Using GPAW with PBEsol, the search determines the pressure at which the minimum direct gap of ZnO (zinc blende) equals 0.630 eV, within a tolerance of 0.006 eV. Runs are possible only at the following settings: 0, 5, 10 and 15 GPa.

A first calculation at 10 GPa yields 0.669 eV.

This is too high, and a single run does not show which way the setting should move, so a second run follows at 5 GPa. It gives 0.632 eV. The result is within the tolerance, so the workflow accepts it and stops the search.